At which biaxial strain in the (001) plane does the minimum direct gap of SiGeSnN4 (Cm) reach 1.122 eV, within 0.001 eV? This section answers the question with PBEsol calculations in VASP. Calculations are available only at -1, -0.5, 0, +0.5 and +1 %.

Beginning at 0 %, the calculation returns 1.107 eV. Since the result is too low and its dependence on the setting is not yet known, a second run follows at +0.5 %. It yields 1.079 eV. A straight line through the last two runs reaches the target at about −0.27 %. The nearest available setting is −0.5 %, which gives 1.119 eV. The direction was right, but the step fell short, so the search proceeds to −1 %. The result is 1.122 eV. With this result inside the tolerance, the search is complete.